Which of the 13 crystals that contain antimony reaches an effective electron mass of 0.41 mₑ, within 0.05 mₑ? To answer this, PBEsol calculations in VASP are run for one candidate at a time. Each candidate's minimum direct gap, known from earlier calculations, appears in the following table.

```
candidate	structure	minimum direct gap (eV)
SrBiSbO6	P312	1.966
Ga3SbP2	I-4m2	0.436
Al3Ga2Sb2As3	Cm	0.920
Ga5SbAs2P2	Imm2	0.433
GeSb2O6	R3	1.866
Al3Ga4Sb7	R3m	0.334
CsZnSb	P-6m2	0.541
Na2BiSbO6	R3	0.730
PbSbS2Br	C2/m	1.295
Cs5Sr2Sb3	I4/mmm	0.378
Ag3SbO3	R3c	1.943
SbO2	C2/c	2.277
CsSb	P2_1/c	0.580
```

In earlier results for crystals that contain antimony, the effective electron mass is mostly larger where the minimum direct gap is larger. This is used to choose the next candidate.

The first candidate is Cs5Sr2Sb3, with an effective electron mass of 0.21 mₑ.

This is too low, so a crystal with a larger minimum direct gap is next: Na2BiSbO6, with 0.730 eV. It gives 0.69 mₑ.

The last two results, joined by a straight line, point to a minimum direct gap near 0.525 eV. Next is CsZnSb, whose minimum direct gap of 0.541 eV is closest, and it gives 0.05 mₑ.

Drawing a straight line through the two latest results gives a minimum direct gap of about 0.647 eV. Among the remaining crystals, CsSb (0.580 eV) is nearest, with a result of 0.40 mₑ.

Here the search stops, since this crystal meets the target within the tolerance.